Target: a volume per atom of 28.70 Å³ for InP (zinc blende), within 0.20 Å³. Variable: share of P replaced by As. Method: PBE+D3(BJ) in CP2K. Only the following settings are available: 0, 25, 50, 75 and 100 %.

The first run is at 50 %. It gives 27.23 Å³. The result is below the target. To find the direction, a second run is made at 75 %. Result: 28.02 Å³.

From the last two runs, a straight line puts the target at about 97 %. At 100 % the value is 28.79 Å³. The result is close enough to the target 28.70 Å³. No further run is needed.